Using PBE in GPAW, we search for the biaxial strain in the (0001) plane that brings the in-plane stress of ZnSiSbAs (R3m) to −0.5 GPa, accepting any result within 0.1 GPa. The setup allows runs at -1, -0.5, +0.5 and +1 % only, and nothing in between.

Our first calculation was done at −1 %. It gives −1.1 GPa.

Our current value was too low. Physics helps here: more stretching needs more tensile stress. That fixes the side of the next setting, +0.5 %, and the run there gave 0.5 GPa.

From a linear estimate through the last two points, the target lies near −0.44 %. We ran the closest available setting, −0.5 %, and obtained −0.5 GPa.

This lies close enough to the target value of −0.5 GPa, so no further runs are needed.